### Determination of the pressure that sets the Fermi velocity of AlBAsN (Pmm2)

For AlBAsN (Pmm2), the pressure is varied until the Fermi velocity equals 8.70 ×10⁵ m/s within 0.02 ×10⁵ m/s. Each run uses PBEsol in Quantum ESPRESSO. Only the settings 0, 4, 8 and 12 GPa are accessible to the calculations.

Run 1 is made at 0 GPa. Result: 8.24 ×10⁵ m/s. The first run used the outermost setting and gave a value that is too low. Only settings on one side remain, so the next run uses 8 GPa. It gives 8.62 ×10⁵ m/s.

The value approached the target but did not reach it. The next setting, 12 GPa, lies further on and gives 8.70 ×10⁵ m/s. This meets the target of 8.70 ×10⁵ m/s: at 12 GPa the value is 8.70 ×10⁵ m/s. The search took three runs.